### Search over biaxial strain in the (001) plane for a chosen mean nearest-neighbour distance of Sc2SiGeO7 (Cm)

This search sought the biaxial strain in the (001) plane giving Sc2SiGeO7 (Cm) a mean nearest-neighbour distance of 1.761 Å, within 0.001 Å. All runs used MACE-MPA-0+D3(BJ) with MACE 0.3.16. Runs were possible only at -3, -1.5, 0, +1.5 and +3 %.

The first run, at 0 %, gave 1.757 Å. The value so far was too low. Since stretching a crystal usually moves its atoms apart, the next run used +3 %, which gave 1.766 Å. A linear estimate from the last two runs put the target near +1.3 %. The run at +1.5 %, the closest setting available, gave 1.761 Å. That met the target of 1.761 Å within the tolerance, which closed the search.

The runs were carried out in the following order.

| strain (%) | mean nearest-neighbour distance (Å) |
|---|---|
| 0 | 1.757 |
| 3 | 1.766 |
| 1.5 | 1.761 |